Among 15 crystals that contain cadmium, which one has a volume per atom of 12.335 Å³, within 0.600 Å³? PET-OMAD-S calculations in UPET 0.3.1 are run for one candidate at a time.

The mean atomic mass is known for all candidates and is given here.

| candidate | structure | mean atomic mass (u) |
|---|---|---|
| Cs2CdPbBr6 | Pmm2 | 106.5 |
| Zn3Cd3TeSe3S2 | P31m | 80.2 |
| ZnCd3HgTe5 | P1 | 124.1 |
| Zn5CdTe6 | P3m1 | 100.4 |
| Cd3Te2S | I-4m2 | 104.1 |
| Cd5Se2S3 | Cm | 81.6 |
| Cd8TeSe3S4 | Pm | 87.0 |
| ZnCdTe2 | R-3m | 108.2 |
| Li4CdPdPb2 | R3m | 82.6 |
| Mg2CdBiCl3 | P4/mmm | 68.0 |
| LiCd2Pt | Heusler | 106.7 |
| CdO | CsCl type | 64.2 |
| CdHgS2 | P-4m2 | 94.3 |
| MgCdTeSe | P4/mmm | 85.8 |
| ZnCd2Te3 | Pm | 112.2 |

Earlier results for crystals that contain cadmium show that a higher mean atomic mass mostly goes with a larger volume per atom. This guides the choice. Run 1 is ZnCdTe2. Its volume per atom comes out as 24.742 Å³. That is too high. So the next candidate has a lower mean atomic mass: Zn3Cd3TeSe3S2, with 80.2 u. It gives 24.913 Å³. The result for Zn3Cd3TeSe3S2 moved away from the target, against the rule of thumb. So the mean atomic mass is not all that counts. The search goes on. Since the result is too high, we go to a lower mean atomic mass: CdO, at 64.2 u, gives 12.013 Å³. This crystal meets the target. Done.